The question here is at which strain along [0001] under uniaxial stress the density of Y3InN4 (R-3m) reaches 6.735 g/cm³, within 0.004 g/cm³. Calculations with LDA in SIESTA answer it. One thing to be aware of is that the setting cannot be varied freely. Runs are possible at -2.4, -1.6, -0.8 and 0 % and at no other values.

At 0 %, the starting point, the result is 6.675 g/cm³.

The current result is too low, and stretching a crystal usually lowers its density. Putting those two together, the next setting to try was -1.6 %. It gave 6.736 g/cm³.

That is within the tolerance, so the search stops here.